We want the lattice parameter a of GePb (zinc blende) to come to 6.361 Å, within 0.003 Å, and ask which share of Pb replaced by Bi achieves this. The answer comes from r2SCAN calculations in VASP. We can carry out runs at 0, 6.25, 12.5 and 25 % and at no other settings.

The search opens with a run at 25 %, which gives 6.408 Å. Starting at an end of the range gave a value that was too high. That leaves a single direction to search in, and the next choice is 12.5 %. It yields 6.371 Å.

A linear estimate from the last two runs puts the target near 9.1 %. The nearest setting we can use is 6.25 %, and it gives 6.359 Å. This meets the tolerance, and no further runs are needed.